Finding the pressure that gives ZrHf4Se8S2 (P-3m1) a chosen mean nearest-neighbour distance

Using VASP with PBE+D3(BJ), we search for the pressure at which ZrHf4Se8S2 (P-3m1) reaches a mean nearest-neighbour distance of 2.6251 Å, within 0.0020 Å. Calculations are available only at the following settings: 0, 1.5, 3, 4.5 and 6 GPa.

Our starting point is 0 GPa, which gives 2.6353 Å.

The value so far is too high. Since pressure usually brings the atoms closer together, the next setting should lie on the side this indicates, so we try 3 GPa. It gives 2.6154 Å.

A linear estimate from the last two runs puts the target at about 1.5 GPa. The nearest setting we can use is 1.5 GPa, and it gives 2.6248 Å.

That is close enough to 2.6251 Å, and the search stops after three runs.